The task: find, among 13 films that contain gallium, a crystal whose band gap comes within 0.07 eV of 0.64 eV. GPAW computes one candidate after the other with PBEsol.

Earlier work has calculated the mean nearest-neighbour distance for all candidates. The table lists them.

```json
[
  {"candidate": "Ga3Sb2As(11-20)", "crystal structure": "P3m1", "film": "8.5 Å", "mean nearest-neighbour distance (Å)": 2.5455},
  {"candidate": "ZrGa2(010)", "crystal structure": "Cmmm", "film": "12.8 Å", "mean nearest-neighbour distance (Å)": 2.7742},
  {"candidate": "Ga3InC3(11-20)", "crystal structure": "P-6m2", "film": "8.6 Å", "mean nearest-neighbour distance (Å)": 2.0039},
  {"candidate": "Ga4InAs5(100)", "crystal structure": "I-4", "film": "18.2 Å", "mean nearest-neighbour distance (Å)": 2.4975},
  {"candidate": "Al2GaAs3(11-20)", "crystal structure": "P3m1", "film": "8.0 Å", "mean nearest-neighbour distance (Å)": 2.4432},
  {"candidate": "ScNbGa2(110)", "crystal structure": "P4/mmm", "film": "6.1 Å", "mean nearest-neighbour distance (Å)": 2.8200},
  {"candidate": "LiGaSeS(100)", "crystal structure": "Pmn2_1", "film": "7.8 Å", "mean nearest-neighbour distance (Å)": 2.3386},
  {"candidate": "Zr3Ga2(100)", "crystal structure": "P4/mbm", "film": "3.6 Å", "mean nearest-neighbour distance (Å)": 2.7794},
  {"candidate": "GaCuPtAs(11-20)", "crystal structure": "P3m1", "film": "5.7 Å", "mean nearest-neighbour distance (Å)": 2.4293},
  {"candidate": "GaCuSe2(110)", "crystal structure": "I-42d", "film": "11.9 Å", "mean nearest-neighbour distance (Å)": 2.3749},
  {"candidate": "AlGaS3(010)", "crystal structure": "Cm", "film": "5.4 Å", "mean nearest-neighbour distance (Å)": 2.2431},
  {"candidate": "AlGaAu(11-20)", "crystal structure": "R-3m", "film": "6.4 Å", "mean nearest-neighbour distance (Å)": 2.6048},
  {"candidate": "AlGaInAs3(11-20)", "crystal structure": "P3m1", "film": "4.1 Å", "mean nearest-neighbour distance (Å)": 2.4438}
]
```

Among films that contain gallium, a larger mean nearest-neighbour distance mostly goes with a smaller band gap, according to earlier results. The search uses this to pick its next candidate. We begin with Zr3Ga2(100), which gives 0.00 eV. Since the value lies below the target, we choose Ga3Sb2As(11-20) for its smaller mean nearest-neighbour distance, 2.5455 Å. Its result is 0.68 eV. This is the crystal the search is after, found after two runs.